For H8C14N (C2/c), the pressure is sought at which the density equals 1.512 g/cm³ within a tolerance of 0.010 g/cm³. The calculations use rVV10 in VASP 6.6.1. At settings other than 0, 1.5, 3, 4.5 and 6 GPa, no runs could be done.

Starting at 3 GPa, one obtains 1.584 g/cm³. It is known that pressure raises the density. With the current value too high, the search therefore moves to 0 GPa, where the result is 1.398 g/cm³. Drawing a straight line through the two most recent results gives an estimate of about 1.8 GPa. At the nearest available setting, 1.5 GPa, the value is 1.506 g/cm³. The result therefore agrees with the target of 1.512 g/cm³ within the tolerance, and no further run is needed.